Picking one of the crystals that contain indium by its bulk modulus

Among 12 crystals that contain indium, one with a bulk modulus of 69 GPa is wanted. Results within 4 GPa count as a match. The bulk modulus comes from PBEsol calculations in the unnamed plane-wave code, done for one candidate after another. Earlier calculations provide the formation energy of all candidates. These values are listed below.

```
candidate          formation energy (eV/atom)
Zr2TiIn (P4/mmm)                       -0.177
AlGa3In2P6 (P3m1)                      -0.338
In7Au4Sn (P-43m)                       -0.244
In4Se3S (Pm-3m)                        -0.430
InPd2Sb (P-6m2)                        -0.460
Y3InO6 (Pc)                            -3.084
Ga3In2N5 (C2)                          -0.319
LaIn2N3 (P-3m1)                        -0.323
ScInO3 (R-3c)                          -2.486
In3AsP2 (I-4m2)                        -0.198
Al2Ga3InSb6 (Cm)                       -0.106
In6As5P (P3m1)                         -0.193
```

Earlier results for crystals that contain indium show a trend. Those with a higher formation energy mostly have a lower bulk modulus. We use this to guide the choice.

First, Y3InO6 is calculated. The result is 157 GPa.

The value lies above the target. A crystal with a higher formation energy is therefore next. This is InPd2Sb, at -0.460 eV/atom. The result is 120 GPa.

The last result is above the target. So I looked for a higher formation energy. Al2Ga3InSb6 has a formation energy of -0.106 eV/atom and gives 50 GPa.

I drew a straight line through the last two results. It meets the target at a formation energy of roughly -0.202 eV/atom. In3AsP2 is nearest to this, with -0.198 eV/atom, and gives 63 GPa.

The result falls short of the target. The next crystal needs a lower formation energy. LaIn2N3 fits this with -0.323 eV/atom. Its result is 152 GPa.

This result is too high. So the next candidate should have a higher formation energy. I chose In7Au4Sn, with a formation energy of -0.244 eV/atom. It gives 71 GPa.

This crystal meets the target. No further candidates need to be checked.